At which biaxial strain in the (111) plane does the in-plane stress of CdTe (rock salt) come to -1.227 GPa, within 0.100 GPa? The search answers this with r2SCAN calculations in GPAW 26.7.0. Calculations are available only at -1.5, -0.75, +0.75 and +1.5 %.

A first calculation at +1.5 % yields 1.157 GPa. A result that is too high calls for a change of setting. The change is chosen because more stretching needs more tensile stress. +0.75 % is taken next. It yields 0.578 GPa. A linear estimate gives about -1.59 %. The run is made at -1.5 %, as close as the settings allow. The result is -1.222 GPa. The target of -1.227 GPa is reached within the tolerance. The search ends after three runs.

All runs are collected in the following table. They appear in the order in which they were carried out.

```
strain (%)	in-plane stress (GPa)
1.5	1.157
0.75	0.578
-1.5	-1.222
```